## The biaxial strain in the (001) plane needed for a chosen density in BaZr2PbO6 (Pmm2)

The question is at which biaxial strain in the (001) plane the density of BaZr2PbO6 (Pmm2) reaches 6.69 g/cm³, within 0.01 g/cm³. We answer it with PW91 calculations in SIESTA 5.4.2. The settings we can actually compute are 0, +1, +2 and +3 %, and no others.

We start at 0 % and get 6.87 g/cm³. We are too high at the moment. We know that stretching a crystal usually lowers its density. That points to +1 %, which gives 6.78 g/cm³. A straight line through the last two runs reaches the target at about +2.0 %. The nearest available setting is +2 %, and it gives 6.69 g/cm³. That lands within the tolerance around the target 6.69 g/cm³, and we stop.